Biaxial strain in the (100) plane as a control parameter for the volume per atom of HfPtSe4 (C2/m)

The question is at which biaxial strain in the (100) plane the volume per atom of HfPtSe4 (C2/m) reaches 23.22 Å³, within 0.02 Å³. We answer it with r2SCAN+D3(BJ) calculations in VASP. Each run must use one of the settings -1.5, -1, -0.5 and 0 %. Other settings are not available.

The starting point is -1 %, with a result of 23.38 Å³. Known from physics: stretching a crystal usually gives it more volume. With the current value too high, the search moves to -1.5 % and obtains 23.23 Å³. This lies within the tolerance around the target of 23.22 Å³, so the search ends after two runs.